## The volume per atom of crystals of space group I4mm and the search for a wanted value

The task is to find one of 16 crystals of space group I4mm whose volume per atom is 14.838 Å³, within 0.500 Å³. The volume per atom is obtained from calculations with PBEsol in VASP, made for a single candidate at a time. The table below lists the mean atomic mass, already known, for each of the candidates.

```
candidate    mean atomic mass (u)
ScInNiO4                     40.4
LaNdCrO4                     57.0
Nb2VCN2                      46.1
SrNdCoO4                     50.7
SrPd2SbAs                    99.4
KNa2AgO2                     37.5
Ti3W2MoSi3                   76.8
InAgSi                       83.6
HfTiAg                      111.4
Al4CoNiAg2                   55.2
CsPtGe3                     109.2
Fe4CoNi5Ru2                  64.8
CaYGaO4                      37.5
Cd5TeSe2S2                   91.2
LaGa3Pt                     108.6
BaBiBrO2                     91.6
```

For crystals of space group I4mm, earlier results suggest a simple guide: a higher mean atomic mass usually comes with a larger volume per atom. The choice of candidates follows this rule.

We begin with Cd5TeSe2S2, for which the calculation gives 22.516 Å³. To bring the result down, a crystal with a lower mean atomic mass is chosen, namely Nb2VCN2 at 46.1 u, and it yields 10.093 Å³. A straight line through the last two results puts the target at a mean atomic mass of about 63.3 u. Of the candidates left, Fe4CoNi5Ru2 comes nearest, with 64.8 u, and it gives 11.210 Å³. The value is below the target, and the next candidate is therefore InAgSi, whose mean atomic mass of 83.6 u is higher. Its result is 18.730 Å³. Joining the last two results by a straight line suggests a mean atomic mass of about 73.9 u for the target. Among the crystals not yet calculated, Ti3W2MoSi3, with 76.8 u, lies nearest, and its result is 14.670 Å³. That agrees with 14.838 Å³ within the tolerance, so this crystal is the one we were looking for.